Pressure needed for the target lattice parameter b of Al2Ga (C2/c)

Using PET-OMAD-S in UPET 0.3.1, we search for the pressure at which the lattice parameter b of Al2Ga (C2/c) equals 8.296 Å within 0.020 Å. The available settings are limited to 0, 4, 8, 12 and 16 GPa.

At 0 GPa, the first run gives 8.559 Å.

The value so far is too high. Since pressure usually shortens the lattice parameters, the next run used 4 GPa, which gave 8.420 Å.

A straight line through the last two runs reaches the target at about 7.6 GPa. The nearest available setting, 8 GPa, gives 8.307 Å.

This is within tolerance of the target, so the search ends.